The aim was to identify the biaxial strain in the (0001) plane at which Ti3Co3SiGe2 (P-6) has a mean nearest-neighbour distance of 2.3945 Å, within 0.0010 Å. To this end, r2SCAN calculations were carried out with VASP. No runs are possible at settings other than -1, 0, +1 and +2 %.

The search was started at +1 %, where 2.4145 Å was found. The value obtained so far was too high. Since stretching a crystal usually moves its atoms apart, the search moved to 0 %, which gave 2.4048 Å.

A straight line through the last two runs reaches the target at about -1.1 %. The nearest available setting, -1 %, gave 2.3947 Å. The deviation from the target of 2.3945 Å is smaller than the tolerance, and the search was stopped at this point.